At which biaxial strain in the (100) plane does the basal-plane lattice thermal conductivity at 300 K of ScAlN2 (P-4m2) reach 96.92 W/(m K), within 0.40 W/(m K)? Calculations with PBEsol in VASP answer this. The settings available for runs are -0.75, 0, +0.75 and +1.5 %, and no others.

At 0 %, the first run yields 95.79 W/(m K). This is too low. One run does not show which way to go. A second run at +0.75 % gives 92.83 W/(m K).

The result moved away from the target. Reversing the direction, we run at −0.75 % and get 97.14 W/(m K). That is within the tolerance. The search ends at −0.75 %, with 97.14 W/(m K), after three runs. Exactly 96.92 W/(m K) would fall at about −0.628 %, interpolated between the runs.